**Tuning the distance to the site's neighbours of LaSi (Cmcm) by share of La replaced by Zr**

Goal: find the share of La replaced by Zr that brings the distance to the site's neighbours of LaSi (Cmcm) to 3.3031 Å, give or take 0.0070 Å. Method: PET-OMAD-S, code: UPET 0.3.1. The setup allows runs at 0, 6.25, 12.5 and 25 % and at nothing in between.

A first calculation at 6.25 % yields 3.3427 Å. Too high, but one point says nothing about the direction. A second run at 12.5 % gives 3.3363 Å. The last step went the right way but not far enough, so we go further, to 25 %. It gives 3.3017 Å. This is within the tolerance, and the search is complete after three runs. By interpolation between the runs, 3.3031 Å exactly corresponds to about 24.49 %.

For reference, here are all the runs from this entry, in the order they were done.

\begin{tabular}{lr}
\hline
share replaced (\%) & mean distance to neighbours (Å) \\
\hline
6.25 & 3.3427 \\
12.5 & 3.3363 \\
25 & 3.3017 \\
\hline
\end{tabular}